The task is to find, among 13 crystals of space group P3m1, one whose Fermi velocity is 2.717 ×10⁵ m/s, within 0.090 ×10⁵ m/s. Candidates are calculated one after another with PBE in GPAW. These calculations start from structures that had already been relaxed with PBEsol.

The mean atomic masses of all candidates are available beforehand and listed here:

| candidate | mean atomic mass (u) |
|---|---|
| NiIr2Ru | 136.05 |
| CoCuSbAs | 79.79 |
| TaSiC2 | 58.26 |
| TaWSi | 130.96 |
| TiTaSi | 85.63 |
| CoCuPt | 105.85 |
| MnSnBiN | 99.16 |
| TiMoSi | 57.30 |
| CoNiRu | 72.90 |
| TiMoGe | 72.15 |
| TiTaN2 | 64.21 |
| Fe2NCl | 40.29 |
| TiMoC | 51.94 |

Earlier results for crystals of space group P3m1 show that those with a higher mean atomic mass mostly have a higher Fermi velocity. We use this to guide the choice. Candidate one: NiIr2Ru. Result: 3.596 ×10⁵ m/s. The last value is too high. A lower mean atomic mass points to MnSnBiN, at 99.16 u, which gives 3.604 ×10⁵ m/s. The result for MnSnBiN moved away from the target, against the rule of thumb, so the mean atomic mass is not all that counts. The search goes on. To lower the result, we choose a lower mean atomic mass. The candidate TiTaN2 (64.21 u) gives 2.767 ×10⁵ m/s. That matches the target within the tolerance. This crystal is the one we were looking for.